Which pressure brings the lattice parameter a of ZrHfCl8 (P2) to 5.879 Å, within 0.020 Å? Calculations with vdW-DF-cx, carried out in SIESTA 5.4.2, settle this. Only the settings 0, 2, 4 and 8 GPa can be computed.

Starting at 8 GPa, we obtain 5.761 Å. At this stage the value is too low. Because pressure usually shortens the lattice parameters, the search moves to 2 GPa. The result is 5.967 Å. A straight line through the last two runs reaches the target at about 4.6 GPa. The nearest available setting is 4 GPa, and it gives 5.883 Å. This lies within the tolerance. The search ends here.

The runs discussed so far are summarised in the table below, in the sequence in which they were performed.

```
pressure (GPa)  a (Å)
8               5.761
2               5.967
4               5.883
```